# Search among crystals of space group C2/m that contain oxygen for a given electronic permittivity

I searched 12 crystals of space group C2/m that contain oxygen for an electronic permittivity of 4.05 within 0.07. The electronic permittivity of each candidate was computed individually with PBEsol in the unnamed code.

For each candidate, the band gap was already available from earlier calculations. These values are as follows.

```
candidate  band gap (eV)
V2CdO6             2.536
Al2O3              4.543
MgAs2O6            2.454
MgP2O6             4.975
Na3Y2ScO6          4.340
Ba2LaNbO6          3.127
ThZr2O6            4.390
MgSb2O6            1.375
CrPb2O5            1.598
Sc2Sn2O7           2.836
HfGeO4             3.441
CaV2O6             2.835
```

For crystals of space group C2/m that contain oxygen, earlier results indicate that the electronic permittivity is mostly lower where the band gap is larger. I chose the candidates accordingly.

A first calculation for Al2O3 gave 3.20. As the result was below the target, the next candidate needed a smaller band gap. Ba2LaNbO6, with 3.127 eV, gave 4.94. I estimated the required band gap at about 3.851 eV with a straight line through the last two points. HfGeO4, at 3.441 eV, was the closest match left and gave 4.00. This crystal is the one that was sought, and the search ended after three runs.